The longitudinal speed of sound is calculated with MACE-MPA-0 in MACE for one candidate at a time, until one of 12 crystals of space group P4/mmm gives 5.97 km/s within 0.10 km/s.

The following table gives the mean atomic mass of each candidate, known in advance.

```
candidate  mean atomic mass (u)
LiHgO                      74.5
SrAl2SnO6                  35.6
Ba2NbAlO6                  49.1
BaTiAl2O6                  33.5
Al2Pt9Ge                  156.9
Ca2ZrTaO6                  44.8
GaRh5P                     87.9
CoNiB2                     34.8
HfAl2PbO6                  53.6
TiCdSO2                    44.9
InSb2BrO4                  62.8
IrRu                      146.6
```

For crystals of space group P4/mmm, earlier calculations indicate that the longitudinal speed of sound is mostly lower where the mean atomic mass is higher. Candidates are selected with this in mind.

GaRh5P is calculated first, giving 5.66 km/s. The result is too low. InSb2BrO4, whose mean atomic mass is lower at 62.8 u, follows and gives 4.23 km/s. The result for InSb2BrO4 moved away from the target, against the rule of thumb, so the mean atomic mass is not all that counts. The search is continued. Since the value is too low, BaTiAl2O6 is calculated next for its lower mean atomic mass of 33.5 u. The result is 7.31 km/s. A linear estimate from the last two results places the target near a mean atomic mass of 46.2 u. The closest remaining candidate, TiCdSO2 at 44.9 u, yields 6.19 km/s. A straight line through the last two points meets the target at a mean atomic mass of about 47.1 u. The nearest remaining crystal is Ba2NbAlO6 (49.1 u), which gives 6.63 km/s. Ba2NbAlO6 does not follow the rule of thumb, as its result moved away from the target. The mean atomic mass thus does not account for everything, and the search is continued. Since the value is too high, HfAl2PbO6 is calculated next for its higher mean atomic mass of 53.6 u. The result is 6.02 km/s. The search among the crystals ends here, since this one fulfils the condition.